The question addressed is which of 11 crystals of four elements reaches a bulk modulus of 139.2 GPa, within 4.0 GPa. The bulk modulus is obtained candidate by candidate from PET-OMat-S calculations in UPET. The table below lists the volume per atom of the candidates, taken from earlier calculations.

| candidate | structure | volume per atom (Å³) |
|---|---|---|
| VW2Si3Ge3 | I4mm | 14.29 |
| Hf2SiSnO8 | I-4m2 | 12.16 |
| CoNi2IrSi4 | P2_1/m | 12.77 |
| Ti3Ta2VN6 | Amm2 | 9.82 |
| Co2Cu2SbAs | P4mm | 14.44 |
| MnAlNiIr | Pmmm | 13.11 |
| La2AuPt3Sn4 | Amm2 | 23.82 |
| KBaTi2O6 | Fm-3m | 12.83 |
| CdPb3Se2S2 | R-3m | 26.83 |
| Pd3PtSi2Ge2 | Cmc2_1 | 15.92 |
| AlGa4InN6 | Cm | 12.23 |

Since earlier results for crystals of four elements show a lower bulk modulus mostly where the volume per atom is larger, the candidates are chosen with this in view.

For CoNi2IrSi4, the first candidate, the bulk modulus comes out as 176.0 GPa. The value is above the target. A larger volume per atom is therefore sought, and Pd3PtSi2Ge2 (15.92 Å³) is calculated next, giving 137.6 GPa. It is thus the crystal that was sought, and the search ends here.